Search over share of S replaced by Te for a target lattice parameter a of Cd6SeS5 (Cm)

Runs with PET-OMat-S in UPET 0.3.1 were carried out on Cd6SeS5 (Cm) to find the share of S replaced by Te that gives a lattice parameter a of 17.16 Å, within 0.08 Å. The runs are limited to 0, 20, 60, 80 and 100 %, and no other settings can be calculated.

A first run was made at 60 %, giving 16.58 Å. A second run at 0 % was needed, because the value was too low and one run alone gives no direction. It yielded 15.61 Å. A linear estimate from the last two runs places the target near 96 %. The closest available setting is 100 %, where 17.16 Å was obtained. The result lies within the tolerance of the target, and no further runs are made. In total, three runs were required.